Using PET-OMat-S in UPET 0.3.1, runs at several settings of biaxial strain in the (0001) plane are made until the density of HfN (NiAs type) lies within 0.02 g/cm³ of 13.48 g/cm³. At settings other than -1, -0.5, 0, +0.5 and +1 %, no runs are possible.

To begin, 0 % is tried, giving 13.64 g/cm³.
Known from physics: stretching a crystal usually lowers its density. With the current value too high, the search moves to +1 % and obtains 13.44 g/cm³.
Since the target falls between the values at 0 % and +1 %, +0.5 % is tried, giving 13.54 g/cm³.
As the target of 13.48 g/cm³ sits between the results of the neighbouring settings +0.5 % and +1 % and neither is within the tolerance, no setting fits. +1 % is the closer of the two, at 13.44 g/cm³. Drawing a straight line between the two results, the target would be met at about +0.80 %.